## Selecting among films with (11-20) faces by electron affinity

Goal: an electron affinity of 3.60 eV, within 0.08 eV, among 10 films with (11-20) faces. Candidates are calculated singly with LDA in SIESTA 5.4.2. The geometries are those obtained by relaxing each crystal with PBE. The band gap of every candidate is already known from earlier calculations. The table lists these values.

| candidate | crystal structure | film | band gap (eV) |
|---|---|---|---|
| CaGaGeH(11-20) | P3m1 | 4.2 Å | 0.54 |
| InAs(11-20) | wurtzite | 4.4 Å | 1.81 |
| GaAlN2(11-20) | R3m | 4.7 Å | 1.30 |
| AlGa2In2As5(11-20) | R3m | 4.2 Å | 1.65 |
| SiGeSn2(11-20) | P3m1 | 6.4 Å, H-capped | 1.54 |
| MgO(11-20) | P6_3/mmc | 3.5 Å | 3.24 |
| CaCN2(11-20) | R-3m | 9.3 Å | 3.01 |
| Ga2AsP(11-20) | R3m | 6.0 Å | 0.36 |
| InAlN2(11-20) | P3m1 | 6.7 Å | 1.16 |
| LiNbO3(11-20) | R3c | 10.4 Å | 3.00 |

Earlier results hold a useful trend for films with (11-20) faces. Their electron affinities mostly fall as their band gaps rise, so a larger band gap points to a smaller electron affinity, and this guides the choice.

Starting with AlGa2In2As5(11-20), the electron affinity comes out as 3.81 eV. The value exceeds the target. A crystal with a larger band gap is next, InAs(11-20) with 1.81 eV, and it gives 3.68 eV. This crystal is the one sought, and the search ends.